The task: find the biaxial strain in the (110) plane at which Be2Ge (antifluorite) has a volume per atom of 12.981 Å³, to within 0.020 Å³. We compute with MACE-MPA-0 in MACE 0.3.16. Runs are possible at 0, +0.75, +1.5 and +2.25 %, and at no other setting.

At 0 %, the first calculation yields 12.698 Å³.

We know that stretching a crystal usually gives it more volume. With the current value too low, this points to +1.5 %, which yields 12.934 Å³.

That moves toward the target but falls short, so the next run is at +2.25 %, which yields 13.054 Å³.

Neither +1.5 % nor +2.25 % gives a result within the tolerance, although the target 12.981 Å³ lies between them and no setting exists in between. The best available choice is +1.5 %, with 12.934 Å³. A linear estimate puts the target near +1.79 %.